# Films with (11-20) faces: looking for a chosen electron affinity

We look for a crystal with an electron affinity of 1.8 eV, give or take 0.1 eV, among 9 films with (11-20) faces. The electron affinity is computed for one candidate after another, with PBE in VASP 6.6.1. Earlier calculations give the band gap of each candidate, listed below.

```
candidate	crystal structure	film	band gap (eV)
MgZn3SeS3(11-20)	R3m	3.9 Å	3.0
AlInCu2O4(11-20)	P-3m1	4.7 Å	0.4
ScAlN2(11-20)	R3m	9.8 Å	1.9
InAuTe2(11-20)	P3m1	9.3 Å	0.9
ScAl2InN4(11-20)	R-3m	6.2 Å	0.2
Y2O3(11-20)	P-3m1	11.0 Å	2.8
LiCl(11-20)	wurtzite	13.7 Å	5.9
BN(11-20)	wurtzite	7.7 Å	4.0
Zn2TeSe(11-20)	P3m1	8.4 Å	1.8
```

In earlier results for films with (11-20) faces, the ones whose band gap is larger mostly have an electron affinity that is smaller, so the band gap is a useful guide here.

1. The search begins with AlInCu2O4(11-20). Its electron affinity is 4.2 eV.
2. The value lies above the target, and BN(11-20), whose band gap of 4.0 eV is larger, is tried next. The result is 2.7 eV.
3. Being too high, this points towards a larger band gap. The candidate LiCl(11-20), with a band gap of 5.9 eV, gives 1.7 eV.

That fits the target of 1.8 eV, so this crystal is the answer.